The task is to find which of 14 crystals of space group Pm has a minimum direct gap of 4.0 eV, within 0.1 eV. We shall calculate the minimum direct gap with PBE0@PBE in GPAW 26.7.0, taking one candidate after another. Note for beginners: the structures were not relaxed with the same method. That step was done beforehand with PBEsol.

Before we start, here is the mean atomic mass of each candidate, which is known in advance.

| candidate | mean atomic mass (u) |
|---|---|
| Ba2TeSeO6 | 58 |
| Al3Ga2InSb6 | 89 |
| Zn3CdO4 | 47 |
| Si2GeSn3N8 | 43 |
| MgZn4Hg3S8 | 72 |
| Ta2NbSbO10 | 53 |
| Si3GeSn2N8 | 36 |
| MgCd3Sn2O8 | 52 |
| SiGePbN4 | 52 |
| Zn3CdSe4 | 78 |
| SiGeSnN4 | 39 |
| Si2GeN4 | 26 |
| HfSiGe2O8 | 40 |
| Zr2HfSiO8 | 43 |

Earlier results for crystals of space group Pm show that those with a higher mean atomic mass mostly have a smaller minimum direct gap. We use this to guide our choice. First, SiGeSnN4: the calculation gives 3.6 eV. We are below the target, so we go to Si3GeSn2N8, whose mean atomic mass is lower at 36 u. This gives 4.0 eV. This lies within the tolerance, so we have found our crystal after two runs.